Which of 12 crystals that contain gallium has a maximum zone-centre phonon frequency without LO shift of 622.76 cm⁻¹, within 20.00 cm⁻¹? We calculate the maximum zone-centre phonon frequency without LO shift with PET-OMat-S in UPET, one candidate at a time.

Earlier calculations provide the following values of the bulk modulus for the candidates.

```
candidate          bulk modulus (GPa)
Al5Ga2N7 (R3m)                    184
AlGa2As2N (Cm)                     81
Ga2InAsP2 (I-4m2)                  64
GaB3SbAs3 (R3m)                    95
ScGa5N6 (P-4m2)                   158
AlGa5As6 (R3)                      60
LaGa5Pt (P4/mmm)                   73
Ga2FeO4 (spinel)                  163
GaCd3N (Pm-3m)                     64
AlGa4In3N8 (Pm)                   147
Ga6InN7 (R-3m)                    190
Ga2TlAs3 (I-4m2)                   53
```

Among crystals that contain gallium, a higher bulk modulus mostly goes with a higher maximum zone-centre phonon frequency without LO shift, as earlier results show. The search uses this to choose its candidates.

The first candidate, ScGa5N6, gives 698.60 cm⁻¹.

This is too high, so the next candidate has a lower bulk modulus: GaB3SbAs3, with 95 GPa. It gives 632.33 cm⁻¹.

The crystal thus fulfils the condition, and the search ends after two runs.